The task is to find the strain along [0001] under uniaxial stress that gives WSe2 (P6_3/mmc) a band gap of 0.76 eV within 0.01 eV. Each run is a PBE+D3(BJ) calculation in VASP. Runs are restricted to the following settings: -4.5, -3, -1.5 and 0 %.

Starting at 0 %, the result is 0.86 eV. The opening run was at the limit of the settings and gave too high a value. All other settings are therefore on the same side, and -3 % came next. It returned 0.72 eV. The straight line through the two most recent points crosses the target at about -2.1 %. Running at -1.5 %, the nearest option, gives 0.79 eV. The search ends without a match. The results for -3 % and -1.5 %, which are adjacent settings, bracket 0.76 eV, yet both miss the tolerance. Best is -1.5 % with 0.79 eV, and interpolating linearly gives about -2.1 %.